### Searching crystals that contain copper for the desired formation energy

This section follows a search through 11 crystals that contain copper for a formation energy of −0.269 eV/atom, with a tolerance of 0.040 eV/atom, where each candidate was calculated in turn with SevenNet-l3i5 in SevenNet 0.13.0.

Earlier calculations give the mean nearest-neighbour distance of every candidate, and these values are collected in the following table.

```json
[
  {"candidate": "SrCuBiS3", "structure": "Cmcm", "mean nearest-neighbour distance (Å)": 2.57},
  {"candidate": "CoCu", "structure": "R-3m", "mean nearest-neighbour distance (Å)": 2.50},
  {"candidate": "Cu2SnS3", "structure": "Cm", "mean nearest-neighbour distance (Å)": 2.32},
  {"candidate": "Al4CuSnO8", "structure": "C2/m", "mean nearest-neighbour distance (Å)": 1.89},
  {"candidate": "NiCuSe2S2", "structure": "P2/m", "mean nearest-neighbour distance (Å)": 2.29},
  {"candidate": "CuAg2PtSn2", "structure": "Immm", "mean nearest-neighbour distance (Å)": 2.77},
  {"candidate": "Zn4GaCuO6", "structure": "P2/m", "mean nearest-neighbour distance (Å)": 2.03},
  {"candidate": "Al3NiCu", "structure": "P3m1", "mean nearest-neighbour distance (Å)": 2.44},
  {"candidate": "Al5Cu2", "structure": "P6_3/mmc", "mean nearest-neighbour distance (Å)": 2.51},
  {"candidate": "AlCoCuIr", "structure": "I-4m2", "mean nearest-neighbour distance (Å)": 2.58},
  {"candidate": "ZnCu", "structure": "CsCl type", "mean nearest-neighbour distance (Å)": 2.56}
]
```

Since earlier results for crystals that contain copper mostly pair a larger mean nearest-neighbour distance with a higher formation energy, candidates were chosen with this in mind.

The search begins with CuAg2PtSn2, which gives a formation energy of −0.082 eV/atom. Since the result lies above the target, the next candidate has a smaller mean nearest-neighbour distance. It is AlCoCuIr, at 2.58 Å, and it gives −0.277 eV/atom. This is the crystal that was sought, and the search ends here.